### Finding the pressure that gives KCaNbWO6 (F-43m) a chosen density

The task: find the pressure at which KCaNbWO6 (F-43m) has a density of 6.279 g/cm³, within 0.010 g/cm³. We calculate with r2SCAN in VASP 6.6.1. Here the calculation accepts only a few settings, namely 0, 2.5, 5, 7.5 and 10 GPa.

Our first setting is 0 GPa. It gives 6.005 g/cm³.

The value so far is too low. Since pressure raises the density, we move to 5 GPa, which gives 6.145 g/cm³.

We fit a straight line to the last two runs and read off about 9.8 GPa. The run at 10 GPa, nearest to that, gives 6.275 g/cm³.

With this value inside the tolerance, the search is complete after three runs.